Task: among 10 crystals of space group Amm2, find one with an effective hole mass of 0.32 mₑ ± 0.04 mₑ. Candidates are calculated one by one with LDA in SIESTA. Prior to these calculations, all structures had been relaxed with PBEsol. Earlier calculations give the band gap of all candidates. They are collected in the following table.

```
candidate  band gap (eV)
Ca2ZrGeO6           2.72
Ba2ZrGeO6           1.92
TaPb2BiO6           1.51
Sr2ZrGeO6           2.15
TaPb2PO6            0.51
Sr2HfTiO6           2.57
TaPb2AsO6           0.76
Hf3SnO8             2.82
Si3SnC4             0.81
ZrGePb2O6           2.30
```

Among crystals of space group Amm2, earlier results indicate that a larger band gap mostly goes with a larger effective hole mass. The choice of candidates was guided by this. The search begins with ZrGePb2O6, which gives 0.53 mₑ. Above target, hence a candidate with a smaller band gap: Ba2ZrGeO6 (band gap 1.92 eV) gives 1.41 mₑ. Contrary to expectation, Ba2ZrGeO6 lies further from the target. So the band gap alone does not decide the outcome, and the search goes on. To bring the value down, TaPb2AsO6 is calculated (band gap 0.76 eV, smaller): 0.34 mₑ. This matches the target within the tolerance, and the search ends with this crystal.